To find which of 13 point defects in crystals that contain oxygen reaches a defect formation energy of 4.8 eV within 0.4 eV, the candidates are calculated in turn with PET-OMat-S in UPET 0.3.1.

Previous calculations have determined the maximum shift of a host atom of each candidate. These values are collected in the table below.

\begin{tabular}{lrrr}
\hline
candidate & crystal structure & defect & max. shift of a host atom (Å) \\
\hline
KLiTa2O6 & R3 & Li-on-Ta antisite (site 2 of 2), cell of 30 atoms & 0.447 \\
ZrHfO4 & P2\_1 & Zr-on-Hf antisite, cell of 24 atoms & 0.017 \\
ScAl2BiO6 & R3 & Al vacancy (site 2 of 2), cell of 39 atoms & 0.283 \\
SnO2 & P4\_2/mnm & O interstitial, cell of 25 atoms & 0.727 \\
Ge4SN4O & Cm & N vacancy (site 2 of 2), cell of 29 atoms & 0.212 \\
MgZnCdO3 & Cm & Mg-on-Zn antisite, +1\% biaxial strain in the (11-20) plane, cell of 24 atoms & 0.030 \\
Mg4ZnCdO6 & P-3m1 & Zn-on-Cd antisite, cell of 48 atoms & 0.100 \\
La2O3 & P-3m1 & La interstitial, −1\% biaxial strain in the (0001) plane, cell of 31 atoms & 0.312 \\
AlGaIn2O6 & P-6m2 & In interstitial, cell of 31 atoms & 2.308 \\
Ba2LaTaCu2O8 & P4/mmm & La-on-Ba antisite, cell of 28 atoms & 0.144 \\
NaTiO2 & R-3m & Na-on-Ti antisite, cell of 28 atoms & 0.193 \\
HfTi2N2O & I4mm & Ti-on-Hf antisite, cell of 30 atoms & 0.089 \\
Ba2ZrHfO6 & Fm-3m & Zr-on-Hf antisite, cell of 40 atoms & 0.012 \\
\hline
\end{tabular}

In earlier results for point defects in crystals that contain oxygen, the defect formation energy mostly rises with the maximum shift of a host atom, so that a larger maximum shift of a host atom goes with a higher defect formation energy. The candidates are chosen accordingly.

The search begins with the Mg-on-Zn antisite in MgZnCdO3, which gives −2.8 eV.

Since the value is too low, a candidate with a larger maximum shift of a host atom is chosen next. This is the O interstitial in SnO2, whose maximum shift of a host atom is 0.727 Å, and its result is 4.9 eV.

That meets the target of 4.8 eV within the tolerance, and the search stops after two runs.